This page tracks a search among 11 crystals that contain niobium. The goal is a mean nearest-neighbour distance of 2.2065 Å, give or take 0.0300 Å. Candidates are calculated one by one with MACE-MPA-0 in MACE.

The table below gives the known mean atomic mass of each candidate.

| candidate | mean atomic mass (u) |
|---|---|
| NbMo2N3 (P-3m1) | 54.5 |
| Ta3NbAs6P2 (Cm) | 95.6 |
| Ta2Nb3N5 (Cm) | 71.1 |
| SrNb2Sn3O9 (P-3m1) | 51.6 |
| Ba2NbSnO6 (P4/mmm) | 58.2 |
| ScNb3 (P2/m) | 80.9 |
| NbNO (I4_1md) | 41.0 |
| ZrTa8Nb (P-1) | 163.2 |
| NaNbNCl (P-6m2) | 41.3 |
| Nb3VN5 (Cm) | 44.4 |
| HfNbIr2O8 (C2/m) | 65.3 |

The choice is guided by earlier results for crystals that contain niobium. They show that a higher mean atomic mass mostly comes with a larger mean nearest-neighbour distance.

1. First up is Ba2NbSnO6, with a mean nearest-neighbour distance of 2.2515 Å.
2. Too high. We move to a lower mean atomic mass and try NbMo2N3 (54.5 u). The result is 2.1888 Å.

This is the crystal the search was after. It took two runs to find it.